## Tuning the volume per atom of Si2GeSn (Pmm2) by biaxial strain in the (001) plane

The task is to locate the biaxial strain in the (001) plane at which Si2GeSn (Pmm2) reaches a volume per atom of 24.120 Å³, with a tolerance of 0.030 Å³. Calculations were done with PBEsol in SIESTA. Only the following settings can be checked: -2.4, -1.6, -0.8 and 0 %.

At -1.6 %, the starting point, the result is 23.876 Å³. At this stage the value is too low. Given that stretching a crystal usually gives it more volume, 0 % is the setting to try. It returns 24.331 Å³. A straight line through the last two runs reaches the target at about -0.74 %. The nearest available setting is -0.8 %, which gives 24.105 Å³. This lies within tolerance of the target of 24.120 Å³, and the search ends after three runs.

Each run discussed so far appears in the following table, listed in the order it was made.

| strain (%) | volume per atom (Å³) |
|---|---|
| -1.6 | 23.876 |
| 0 | 24.331 |
| -0.8 | 24.105 |